# Tuning the entropy at 298 K of HfC (rock salt) by share of Hf replaced by Nb

Using VASP 6.6.1 and PBEsol, a series of runs was performed on HfC (rock salt) to locate the share of Hf replaced by Nb at which its entropy at 298 K equals 18.35 J/(K·mol of atoms) within 0.10 J/(K·mol of atoms). The available settings are limited to 0, 25, 50, 75 and 100 %.

The search begins at 0 %, where the result is 19.39 J/(K·mol of atoms).

The value from the first run, taken at an end of the range, was too high. Since the search cannot go further in that direction, it proceeds to 50 %, where the value is 18.33 J/(K·mol of atoms).

This result is close enough to the target, within the stated tolerance, and the search ends at this point.